Which of 13 crystals of space group I-4m2 that contain phosphorus has an estimated Vickers hardness of 4.96 GPa, within 0.20 GPa? We calculate the estimated Vickers hardness with PET-OMat-S in UPET, one candidate at a time.

Earlier calculations give the mean nearest-neighbour distance of each candidate:

| candidate | mean nearest-neighbour distance (Å) |
|---|---|
| Ga2BP3 | 2.2118 |
| AlB2Sb2P | 2.2492 |
| In3As2P | 2.6369 |
| AlIn2AsP2 | 2.5118 |
| In3AsP2 | 2.6032 |
| Al3As2P | 2.4392 |
| Al2BAsP2 | 2.2451 |
| AlIn2P3 | 2.4853 |
| Ga2InSbP2 | 2.5031 |
| AlGa2As2P | 2.4409 |
| AlGa2P2N | 2.2145 |
| Ga3As2P | 2.4456 |
| Ga5SbAs2P2 | 2.4704 |

The choice follows a trend seen in earlier results for crystals of space group I-4m2 that contain phosphorus. Those with a larger mean nearest-neighbour distance mostly have a lower estimated Vickers hardness.

The search begins with In3As2P, whose estimated Vickers hardness is 4.17 GPa. The value is too low. Next comes In3AsP2, with a smaller mean nearest-neighbour distance of 2.6032 Å, and it gives 4.39 GPa. A linear estimate points to a mean nearest-neighbour distance of roughly 2.5159 Å. The closest remaining candidate is AlIn2AsP2, with 2.5118 Å. It yields 4.97 GPa. This crystal meets the target of 4.96 GPa. The search ends after three runs.